This entry looks for the strain along [110] under uniaxial stress at which CeO2 (fluorite) has a uniaxial stress of 1.7 GPa, within 0.3 GPa. The runs use PBE in GPAW 26.7.0. The choice of setting is limited to -2, -1, +1 and +2 %.

At -2 %, the first result is -3.4 GPa.

The value so far is too low. It is known that more stretching needs more tensile stress. The next setting is therefore -1 %. It gives -1.6 GPa.

The next setting comes from a straight line through the last two runs, which gives about +0.8 %. The nearest available choice is +1 %. The run there gives 1.5 GPa.

This lies close enough to the target of 1.7 GPa. The search stops after three runs.

The following table collects the runs discussed above, from first to last.

```
strain (%)	uniaxial stress (GPa)
-2	-3.4
-1	-1.6
1	1.5
```